### Data on TaMoSi3Ge (Amm2): density versus biaxial strain in the (001) plane

This section follows a search for the biaxial strain in the (001) plane that brings the density of TaMoSi3Ge (Amm2) to 8.254 g/cm³, with a tolerance of 0.020 g/cm³, based on PET-OMAD-S runs in UPET 0.3.1. Runs are available at -1.5, -0.75, 0, +0.75 and +1.5 % and at no other settings, which means the setting in question can only be one of these.

The initial run is made at +0.75 % and gives 8.349 g/cm³. It is known that stretching a crystal usually lowers its density. With the current value too high, this pointed the search toward +1.5 %, and the run there gave 8.254 g/cm³. This lies within the tolerance, so the search ends here after two runs.